Finding a crystal with a wanted band gap among crystals that contain oxygen

I searched 14 crystals that contain oxygen for a band gap of 1.858 eV, allowing 0.200 eV. The calculations were made with r2SCAN in the unnamed code, one candidate after another.

As a starting point, here are the formation energies of the candidates from earlier calculations.

```
candidate   structure  formation energy (eV/atom)
ZrTi2Pb3O9     P4/mmm                     -2.5504
Ce3ZrO8          C2/m                     -3.6817
Ta3NbO8            Cm                     -2.7300
Y3AlO           Pm-3m                     -1.5029
TiC2O6           C222                     -1.6126
ScAlO3           R-3c                     -3.4835
Ba3ZrTi2O9      P-3m1                     -3.4691
ScPO4        I4_1/amd                     -3.1708
Ca2Cr2O5       P4/mmm                     -2.6059
Sc6Al2O         Fm-3m                     -0.9842
ScTaO4          P-4m2                     -3.3398
Ba2SrO3          Cmcm                     -2.7767
HfTiPb2O6        I4mm                     -2.6408
Ba2CaPb3O9      P-3m1                     -1.8123
```

The search was guided by a trend seen in earlier results for crystals that contain oxygen, namely that a higher formation energy mostly comes with a smaller band gap.

Starting with ScAlO3, I obtained a band gap of 4.510 eV. Since this exceeds the target, I turned to a crystal with a higher formation energy, namely ZrTi2Pb3O9 (-2.5504 eV/atom), and obtained 1.964 eV. This is the crystal I was looking for, so the search ends here.